# Finding the right biaxial strain in the (001) plane for a target phonon-limited resistivity at 300 K of ZrN (rock salt)

For ZrN (rock salt), which biaxial strain in the (001) plane brings the phonon-limited resistivity at 300 K to 11.0 μΩ cm, give or take 0.2 μΩ cm? We find out by running PBEsol in the unnamed code. Keep in mind that the runs are limited to -3, -2, -1 and 0 %.

A first run at 0 % comes out at 11.3 μΩ cm. We started at the edge of the range and landed too high. From here the search can only go one way, so we try -1 %. This gives 10.5 μΩ cm. There is no setting that meets the target. It lies between the results for -1 % and 0 %, and neither is close enough. We keep 0 % as the closest, with 11.3 μΩ cm, and note that a linear interpolation gives about -0.4 % for 11.0 μΩ cm.